The target is an effective hole mass of 0.194 mₑ, with a tolerance of 0.040 mₑ, and the candidates are 13 crystals that contain indium. Their effective hole mass is calculated one by one with MS2 in GPAW 26.7.0. The minimum direct gap of each candidate, known from earlier calculations, is listed in the table below.

| candidate | structure | minimum direct gap (eV) |
|---|---|---|
| InBO3 | R-3c | 3.726 |
| In2CdS4 | spinel | 1.858 |
| InBN2 | P3m1 | 0.839 |
| MgIn2S4 | spinel | 2.259 |
| Na2InCuP2 | P-4m2 | 0.434 |
| Na2LiInP2 | P-4m2 | 0.958 |
| TaInPt | half-Heusler | 1.067 |
| AlIn2AsP2 | P3m1 | 1.094 |
| ScAl2InN4 | P4mm | 1.148 |
| In3BP4 | P-43m | 1.136 |
| ScInN2 | P-4m2 | 1.912 |
| AlInP2 | P3m1 | 2.059 |
| InBN2 | P-4m2 | 0.909 |

Among crystals that contain indium, earlier results show that those with a larger minimum direct gap mostly also have a larger effective hole mass. This trend guided the choice of candidates.

1. The first candidate is TaInPt, and its effective hole mass comes out as 0.252 mₑ.
2. As this is above the target, the next candidate is Na2LiInP2, whose minimum direct gap of 0.958 eV is smaller. Its calculation yields 0.305 mₑ.
3. For Na2LiInP2, the value moved away from the target rather than towards it. The minimum direct gap therefore does not determine the outcome on its own, and the search goes on. With the result too high, InBN2 (P3m1) is chosen next for its smaller minimum direct gap of 0.839 eV. It gives 0.371 mₑ.
4. The result for InBN2 (P3m1) moved away from the target, contrary to the rule of thumb, which shows that the minimum direct gap is not the only factor. The search nevertheless continues. With the result too high, Na2InCuP2 is chosen next for its smaller minimum direct gap of 0.434 eV. It gives 0.231 mₑ.

With this result the search is complete: this crystal is the one that was looked for, and it took four runs to find it.